## A screen of crystals that contain palladium by density

Which of 11 crystals that contain palladium has a density of 18.2 g/cm³, within 0.2 g/cm³? The density is calculated for one candidate at a time. The calculations use RPBE in SIESTA 5.4.2. The mean atomic mass is already available for all candidates. The table gives it.

| candidate | structure | mean atomic mass (u) |
|---|---|---|
| Fe2CoPd | P4/mmm | 69.26 |
| Zr3CoPd2Ge3 | Amm2 | 84.81 |
| CoPd4PtSi3 | Pm | 84.88 |
| PdPtSi | Pm | 109.86 |
| Pd3Sb2Se2 | C2/m | 102.96 |
| PdPtF8 | C2 | 45.35 |
| Co2Pd2Si3Ge | Pm | 60.95 |
| PdPt3 | Cu3Au type | 172.91 |
| Pd2Si | I4/mmm | 80.31 |
| Co3Pd | Cmmm | 70.80 |
| NiPd3Pt4Si8 | Pm | 86.43 |

Among crystals that contain palladium, a higher mean atomic mass mostly goes with a higher density. Earlier results show this. We use it to pick the next candidate.

1. Start with Pd3Sb2Se2. The calculation gives 7.7 g/cm³.
2. Too low. The next candidate needs a higher mean atomic mass. That is PdPt3, at 172.91 u. Its result is 18.2 g/cm³.

That is close enough to 18.2 g/cm³. So this crystal is the answer. It took two runs.